### Tuning the volume per atom of TiTa2NbRu4 (Cmmm) through the pressure

Using PET-OMAD-S in UPET, we search for the pressure that gives TiTa2NbRu4 (Cmmm) a volume per atom of 14.695 Å³, within 0.040 Å³. At settings other than 0, 4, 8 and 16 GPa, no runs could be done.

A first run at 0 GPa results in 15.132 Å³.

Up to this point the value was too high. It is known that pressure lowers the volume per atom, so the search moved to 8 GPa and obtained 14.669 Å³.

This is within the tolerance, so the search ended after two runs.

An interpolation between the runs gives about 7.55 GPa as the setting for exactly 14.695 Å³.